For Ca6SiSnO2 (P4/mmm), the biaxial strain in the (110) plane is sought at which the in-plane stress equals -4.11 GPa to within 0.30 GPa. The calculations employ r2SCAN and were run in VASP. The available settings are limited to -2.4, -1.2, +1.2 and +2.4 %, and calculations at intermediate values are not possible.

The initial run was made at -1.2 % and produced -1.87 GPa. The value obtained so far is too high. Since more stretching needs more tensile stress, the next run was made at -2.4 %, which gives -3.94 GPa. This value agrees with the target of -4.11 GPa within the tolerance, and the search ends here.